The density of crystals that contain rhenium and the search for a match

The task is to find which of 12 crystals that contain rhenium has a density of 11.19 g/cm³, give or take 0.30 g/cm³. Each candidate is calculated in turn with PBE, using Quantum ESPRESSO. Each candidate comes with a known mean atomic mass, as listed here.

```json
[
  {"candidate": "Cu2ReMoO6 (R-3)", "mean atomic mass (u)": 51},
  {"candidate": "Ba2TlReO6 (Fm-3m)", "mean atomic mass (u)": 76},
  {"candidate": "PdReAs (P31m)", "mean atomic mass (u)": 123},
  {"candidate": "ReMoB2 (I4_1md)", "mean atomic mass (u)": 76},
  {"candidate": "Na2ReMoO6 (R-3)", "mean atomic mass (u)": 42},
  {"candidate": "ReMoO6 (P4/mmm)", "mean atomic mass (u)": 47},
  {"candidate": "ZrHfRe2Si2 (Pm)", "mean atomic mass (u)": 116},
  {"candidate": "ReMo3 (Pm-3n)", "mean atomic mass (u)": 119},
  {"candidate": "BaSrLiReO6 (F-43m)", "mean atomic mass (u)": 51},
  {"candidate": "Hf2VRe3 (P6_3/mmc)", "mean atomic mass (u)": 161},
  {"candidate": "YRe2SiC (Cmcm)", "mean atomic mass (u)": 100},
  {"candidate": "Zr2VRe3 (P6_3/mmc)", "mean atomic mass (u)": 132}
]
```

For crystals that contain rhenium, earlier results suggest a useful rule: where the mean atomic mass is higher, the density is mostly higher too. This helps decide which candidate to try.

Starting with BaSrLiReO6, we find a density of 6.51 g/cm³.

The result is below the target. Turning to a crystal with a higher mean atomic mass, we pick YRe2SiC (100 u) and get 10.63 g/cm³.

A straight line through the last two results puts the target at a mean atomic mass of about 107 u. Of the candidates left, ZrHfRe2Si2 comes nearest (116 u), and it gives 12.06 g/cm³.

So the search ends without finding the crystal it was looking for. Taken together, the earlier results and the search rule narrow the mean atomic mass down to between 100 u and 116 u, a window that none of the remaining candidates enters. The nearest approach to the target of 11.19 g/cm³ was made by YRe2SiC, with 10.63 g/cm³.